Which biaxial strain in the (001) plane gives Ba2SnO4 (I4/mmm) a maximum zone-centre phonon frequency without LO shift of 641.43 cm⁻¹, within 6.00 cm⁻¹? Runs with PBEsol in VASP 6.6.1 settle it. The available settings are -1.6, -0.8, 0, +0.8 and +1.6 %, and no others can be run.

First run: +0.8 %, result 578.45 cm⁻¹. The value is below the target. With one run the direction is unknown, so a second run follows at -0.8 %. It gives 637.56 cm⁻¹. Close enough to the target. Search finished after two runs.